Using r2SCAN in VASP, we look for the pressure at which MgTi2O4 (spinel) has a lattice parameter a of 8.4229 Å, give or take 0.0070 Å. Calculations are only available at the following settings: 0, 2.5, 5 and 10 GPa.

At 0 GPa, the first run gives 8.4621 Å.

So far the result is too high. We know that pressure usually shortens the lattice parameters, and that points the search toward 2.5 GPa. The run with 2.5 GPa gave 8.4257 Å.

This is close enough to the target of 8.4229 Å, and the search ends after two runs.